We look for the biaxial strain in the (100) plane that brings the volume per atom of Mn4Al11 (P-1) to 14.477 Å³, allowing a deviation of 0.030 Å³. Each run uses PET-OMat-S in UPET. The available settings are 0, +1.2, +2.4 and +3.6 %, and no other values can be run.

The search begins with a run at 0 %, which gives 14.039 Å³. The value so far is too low. Since stretching a crystal usually gives it more volume, the next setting to try is +1.2 %, which gives 14.249 Å³. The linear estimate from the last two runs is about +2.5 %. The closest setting we can use is +2.4 %, and there the result is 14.479 Å³. This is within the tolerance of the target, so the search ends here.